Which of 16 crystals of four elements has a mean nearest-neighbour distance of 2.941 Å, within 0.020 Å? The mean nearest-neighbour distance is calculated with PBE+D3(BJ) in VASP 6.6.1, one candidate at a time. Candidates listed with their known mean atomic mass:

```
candidate,mean atomic mass (u)
ZrTiSe2S2 (P-3m1),60.19
Ti2Re2SeS7 (P3m1),64.30
BiSb3Te4S2 (Cm),114.88
Zr2TiTaSe8 (C2/m),86.92
LiYPCl (R3m),40.57
InBAsN (Cm),53.64
YBiTeO2 (I4mm),91.50
GaIn5Bi5P (Pmm2),143.31
In8Te2Se3S3 (P3m1),94.18
TaMoTeSe3 (P3m1),106.90
KTlSeO (Pmm2),84.61
Mo4Te3SeS4 (Cm),81.15
VPtTe2Se2 (P2/m),109.86
ReW3Se6S2 (Pm),106.31
ScVTe2Se2 (P-6m2),84.84
Zn2CdHgS4 (P3m1),71.50
```

In earlier results for crystals of four elements, those whose mean atomic mass is higher mostly have a larger mean nearest-neighbour distance. The selection follows this rule, restricted to crystals of four elements.

The first candidate is YBiTeO2, with a mean nearest-neighbour distance of 2.493 Å.

This is too low, so a crystal with a higher mean atomic mass is next: GaIn5Bi5P, with 143.31 u. It gives 2.993 Å.

The next candidate, VPtTe2Se2, has a lower mean atomic mass of 109.86 u and gives 2.579 Å.

The next candidate, BiSb3Te4S2, has a higher mean atomic mass of 114.88 u and gives 2.934 Å.

With this result the crystal meets the target of 2.941 Å, after four runs in all.